Following the density of Ni3PtSi2Ge2 (Pm) as the biaxial strain in the (100) plane changes, up to the target value

We want the biaxial strain in the (100) plane at which Ni3PtSi2Ge2 (Pm) has a density of 8.64 g/cm³, give or take 0.01 g/cm³. To find it we run PET-OMat-S calculations with UPET. We're limited here, because the only settings available for a run are 0, +0.5, +1 and +1.5 %.

Beginning at 0 %, the result is 8.66 g/cm³.

What we have so far is too high. Physics helps here: stretching a crystal usually lowers its density. Following that, the next setting is +0.5 %, and it gives 8.63 g/cm³.

That is close enough, and with two runs made the search is finished.

Between the runs, an interpolation puts the exact value of 8.64 g/cm³ at about +0.333 %.